Adjusting pressure to reach a target elastic constant C12 in SnAs (rock salt)

The question is at which pressure the elastic constant C12 of SnAs (rock salt) reaches 32.27 GPa, within 0.40 GPa. We answer it with PBEsol calculations in VASP 6.6.1. Keep in mind that the calculations are available at 0, 1, 2, 3 and 4 GPa and at no other settings.

Starting at 0 GPa, we obtain 29.17 GPa.

We began at the edge of the range of settings, and the value fell short. The search can only continue on the remaining side, and the next candidate is 2 GPa, giving 33.48 GPa.

From a linear estimate through the last two points, the target should be reached at roughly 1.4 GPa. Running at the nearest setting, 1 GPa, gives 31.33 GPa.

The target of 32.27 GPa is bracketed by 1 GPa and 2 GPa, two neighbouring settings, and no available setting hits it within the tolerance. We report 1 GPa as the closest, at 31.33 GPa. Drawing a straight line between the two results gives a crossing at about 1.4 GPa.